The task is to find which of 11 films that contain arsenic has an ionisation energy of 5.027 eV, within 0.010 eV. The ionisation energy is calculated for one candidate at a time, with PBE in GPAW.

Earlier calculations give the mean nearest-neighbour distance for every candidate. They are listed below.

```
candidate         crystal structure    film  mean nearest-neighbour distance (Å)
GaAlAs2(11-20)                  R3m  12.2 Å                                2.473
Al2AsP(11-20)                  P3m1   7.9 Å                                2.374
MgSnAs2(11-20)                  R3m   8.6 Å                                2.580
ZnGeAs2(110)                  I-42d   6.1 Å                                2.441
AlInSbAs(11-20)                 R3m   6.6 Å                                2.569
Al6SbAs4P(010)                   Cm  12.3 Å                                2.452
BaCd2As2(10-11)               P-3m1  10.6 Å                                2.834
Al2SbAs(11-20)                  R3m   6.3 Å                                2.525
Ga5SbAs4(010)                    Cm   6.2 Å                                2.507
GaAs(110)               zinc blende   6.1 Å                                2.488
Al2GaIn2As5(010)                 Cm   8.4 Å                                2.507
```

The choice of candidates is guided by earlier results. For films that contain arsenic, those with a larger mean nearest-neighbour distance mostly have a lower ionisation energy.

Al6SbAs4P(010) is calculated first. It gives 5.182 eV. The target is lower than this. A larger mean nearest-neighbour distance is needed. GaAs(110), with 2.488 Å, yields 5.025 eV. The target of 5.027 eV is reached within the tolerance. This crystal is the answer, found after two runs.